## Tuning the density of NiPtSi2 (Pmc2_1) through the strain along [010] under uniaxial stress

For NiPtSi2 (Pmc2_1), the strain along [010] under uniaxial stress is varied until the density reaches 9.221 g/cm³ within 0.007 g/cm³. Each run is a CHGNet 0.3.0 calculation in the chgnet package. No values are stored for settings other than 0, +1.2, +2.4 and +3.6 %.

The search opens with a run at 0 %, which gives 9.363 g/cm³. It is known that stretching a crystal usually lowers its density. With the current value too high, the next setting is +2.4 %, and it gives 9.290 g/cm³. Following a straight line through the last two points, the target should be reached near +4.7 %. At +3.6 %, the closest available setting, the result is 9.223 g/cm³. This is within the tolerance, so the search ends here.

The table below lists every run described above, in the order in which they were made.

| strain (%) | density (g/cm³) |
|---|---|
| 0 | 9.363 |
| 2.4 | 9.290 |
| 3.6 | 9.223 |